The question addressed is which pressure brings the maximum zone-centre phonon frequency without LO shift of YIr2Si2 (I4/mmm) to 448.48 cm⁻¹, within 3.00 cm⁻¹. Answers are obtained from SevenNet-0 calculations carried out in SevenNet. Calculations are available only at the following settings: 0, 3, 6 and 9 GPa.

The initial setting is 9 GPa. This gives 467.17 cm⁻¹.

The initial calculation was made at an extreme setting and produced a value above the target. This leaves only settings on one side, and the search proceeds to 6 GPa, for which the result is 450.29 cm⁻¹.

This value satisfies the tolerance, and the search therefore ends.